Target: a surface energy of 0.719 J/m², within 0.100 J/m², among 13 films with (11-20) faces. Candidates are computed one by one using PET-OMat-S in UPET.

Each candidate's mean nearest-neighbour distance, from earlier calculations:

\begin{tabular}{lrrr}
\hline
candidate & crystal structure & film & mean nearest-neighbour distance (Å) \\
\hline
Zr2CN(11-20) & R-3m & 9.9 Å & 2.21 \\
MoB2(11-20) & R-3m & 7.5 Å & 1.90 \\
InCu2Sb(11-20) & P-6m2 & 10.5 Å & 2.61 \\
Ga2In3As4P(11-20) & R3m & 6.3 Å & 2.53 \\
KBiO3(11-20) & R-3c & 12.1 Å & 2.22 \\
Cd2SeS(11-20) & R-3m & 6.0 Å & 2.73 \\
VGaC2(11-20) & R3m & 4.9 Å & 1.87 \\
MgHg2S3(11-20) & P3m1 & 4.1 Å & 2.44 \\
Zr2AlC(11-20) & P6\_3/mmc & 8.2 Å & 2.32 \\
CoNiCu(11-20) & P3m1 & 4.9 Å & 2.39 \\
Fe3Ge2(11-20) & P-6m2 & 7.9 Å & 2.40 \\
ZrTiC2(11-20) & R-3m & 4.8 Å & 2.16 \\
Ca2SbBr(11-20) & P-6m2 & 10.6 Å & 3.06 \\
\hline
\end{tabular}

Following earlier results for films with (11-20) faces, in which a larger mean nearest-neighbour distance mostly came with a lower surface energy, the choice is made accordingly. We start with ZrTiC2(11-20), which gives 3.184 J/m². Since the value is too high, we pick Ca2SbBr(11-20) with its larger mean nearest-neighbour distance (3.06 Å) and obtain 0.121 J/m². Below the target, hence Cd2SeS(11-20) next, whose mean nearest-neighbour distance of 2.73 Å is smaller. Result: 0.580 J/m². From a straight line through the last two points, the mean nearest-neighbour distance should be near 2.63 Å. We choose InCu2Sb(11-20), with 2.61 Å, and obtain 0.775 J/m². The target, 0.719 J/m², is met within tolerance, so the search ends with this crystal after four runs.